# Target in-plane stress of GaP (zinc blende): search over biaxial strain in the (110) plane

Sought: the biaxial strain in the (110) plane at which GaP (zinc blende) has an in-plane stress of −3.5 GPa, within 0.3 GPa. Calculated with PW91 in GPAW. Calculations can be run at -2, -1, +1 and +2 % only.

A first run at +2 % yields 3.3 GPa. So far the result is too high, and because more stretching needs more tensile stress, the search moves to +1 %: 1.7 GPa.

The last two runs, joined by a straight line, put the target at about −2.3 %. The run at −2 %, nearest available, gives −3.6 GPa. The result is within the tolerance, and the search stops.

For reference, the complete sequence of runs is tabulated below.

| strain (%) | in-plane stress (GPa) |
|---|---|
| 2 | 3.3 |
| 1 | 1.7 |
| −2 | −3.6 |